This search looks for the strain along [110] under uniaxial stress at which the volume per atom of AlP (zinc blende) hits 20.57 Å³ to within 0.03 Å³, using PET-OMat-S as implemented in UPET. Runs are possible only at -4.5, -3, -1.5 and 0 %.

A first calculation at 0 % yields 20.89 Å³. The value so far is too high. Since stretching a crystal usually gives it more volume, the next setting to try is -3 %, which gives 20.55 Å³. This is close enough to the target of 20.57 Å³, and the search stops after two runs. For exactly 20.57 Å³, interpolation between the runs gives about -2.82 %.